We are looking among 12 crystals of space group Imm2 for one with a minimum direct gap of 2.470 eV, to within 0.070 eV. Each candidate is calculated separately with HSE06@PBE in GPAW. Keep in mind that the geometries were taken from a PBE relaxation done beforehand. The candidates and their known mean atomic mass are listed in the table below.

\begin{tabular}{lr}
\hline
candidate & mean atomic mass (u) \\
\hline
Cd3TeSe2 & 103.80 \\
Al2InSb3 & 89.01 \\
Ga2SeS2 & 56.51 \\
B3PN2 & 15.24 \\
Mg4CdSe4S & 55.76 \\
Ga4InP5 & 54.86 \\
Al2InAs3 & 65.59 \\
Al2InP3 & 43.62 \\
AlGa2P2N & 40.40 \\
Zr3Si3N8 & 33.57 \\
Pb3SeS2 & 127.45 \\
Si3Ge2Sn & 58.04 \\
\hline
\end{tabular}

Earlier results for crystals of space group Imm2 show that those with a higher mean atomic mass mostly have a smaller minimum direct gap. We use this to guide the choice among the candidates. We begin with Al2InAs3 and obtain 1.568 eV. To bring the value up we choose a lower mean atomic mass: Zr3Si3N8 has 33.57 u and gives 2.487 eV. That is close enough to 2.470 eV, and this crystal is the one we were after.